**Screening crystals of space group R3 that contain oxygen for a chosen Debye temperature**

Using SevenNet-0 in SevenNet 0.13.0, we calculate the Debye temperature of 13 crystals of space group R3 that contain oxygen one at a time until we find one that reaches 522.8 K within 10.0 K.

For each candidate the mean atomic mass is already known, as the following table shows.

| candidate | mean atomic mass (u) |
|---|---|
| Mg2TiGeO6 | 27 |
| Li2TaSbO6 | 41 |
| In3AsO6 | 52 |
| Sc3AlO6 | 26 |
| Sc2GaInO6 | 37 |
| Mg2HfGeO6 | 40 |
| Sc2FeBiO6 | 45 |
| HfZn2SnO6 | 52 |
| LaFe2BiO6 | 56 |
| Mg2ZrGeO6 | 31 |
| ScAlInBiO6 | 49 |
| Hf2FeNiO6 | 57 |
| NiSnBi2O6 | 69 |

Within crystals of space group R3 that contain oxygen, earlier results show that a lower Debye temperature is mostly found together with a higher mean atomic mass, and we let this guide the choice.

For the first candidate, In3AsO6, the Debye temperature comes to 274.9 K. As the last result is too low, we pick Mg2ZrGeO6, whose mean atomic mass of 31 u is lower, and find 578.2 K. A linear estimate from the last two results places the target near a mean atomic mass of 35 u. Among those left, Sc2GaInO6 comes closest with 37 u, and the calculation gives 523.5 K. With this result inside the tolerance, we have found the crystal we were looking for.